## The biaxial strain in the (001) plane at which NaLaTi2O6 (I-42m) reaches a target band gap

We want to find the biaxial strain in the (001) plane at which the band gap of NaLaTi2O6 (I-42m) reaches 2.55 eV, within 0.01 eV. To answer this, we run calculations with MS2 in VASP. We can only run the calculations at -2.4, -1.2, 0, +1.2 and +2.4 %.

The search starts at 0 %, where the result is 2.46 eV. The result falls short of the target. To find the direction, we need a second run, and at +1.2 % it gives 2.39 eV. From a linear estimate based on the last two runs, we expect the target near -1.5 %. We run at -1.2 %, the closest available setting, and obtain 2.53 eV. The last change helps but falls short, so the next run goes further, to -2.4 %. It yields 2.55 eV. This meets the target of 2.55 eV within the tolerance, and the search finishes after four runs.

The following table summarises each run of this search in the order it takes place.

| strain (%) | band gap (eV) |
|---|---|
| 0 | 2.46 |
| 1.2 | 2.39 |
| -1.2 | 2.53 |
| -2.4 | 2.55 |